**Formation energy of crystals that contain magnesium: search for a target value**

Among 12 crystals that contain magnesium, one with a formation energy of -0.8636 eV/atom, to within 0.1000 eV/atom, is sought. Each candidate is calculated in turn with PBEsol in GPAW.

Below is the mean nearest-neighbour distance of each candidate, taken from earlier calculations.

```
candidate    structure  mean nearest-neighbour distance (Å)
Lu2MgTiO6       P4/mmm                               2.0156
MgZnO2        I4_1/amd                               2.1040
MgAg2SnS4          I-4                               2.4456
MgHg3Te4         I-42m                               2.8007
MgZn3Cl8          Immm                               2.4054
SrMgSe2         P4/mmm                               2.9524
MgTiAu2Ge2         R3m                               2.6134
MgPd         CsCl type                               2.7216
MgZn2CdSe3S         Cm                               2.4245
MgZnTe2            R3m                               2.6659
MgSi2GeN4          I-4                               1.8729
CaMgF4          P4/mmm                               2.2161
```

Earlier results for crystals that contain magnesium show that those with a larger mean nearest-neighbour distance mostly have a higher formation energy. This trend guided the choice of candidates.

MgZnTe2 comes first and gives a formation energy of -0.5876 eV/atom.

This is too high, so a crystal with a smaller mean nearest-neighbour distance is next: MgTiAu2Ge2, at 2.6134 Å. It gives -0.3735 eV/atom.

MgTiAu2Ge2 goes against the rule of thumb and moves away from the target. Other factors than the mean nearest-neighbour distance play a part, and the search goes on. Since the value is above the target, MgAg2SnS4 is chosen for its smaller mean nearest-neighbour distance of 2.4456 Å. Its result is -0.5556 eV/atom.

A linear estimate from the last two results gives a mean nearest-neighbour distance of about 2.1618 Å. Of the remaining candidates, CaMgF4 (2.2161 Å) is closest. It yields -3.6250 eV/atom.

The last two results, joined by a straight line, point to a mean nearest-neighbour distance of about 2.4226 Å. MgZn2CdSe3S, at 2.4245 Å, is the closest left and gives -0.8065 eV/atom.

The search ends with this crystal, which meets the target of -0.8636 eV/atom after five runs.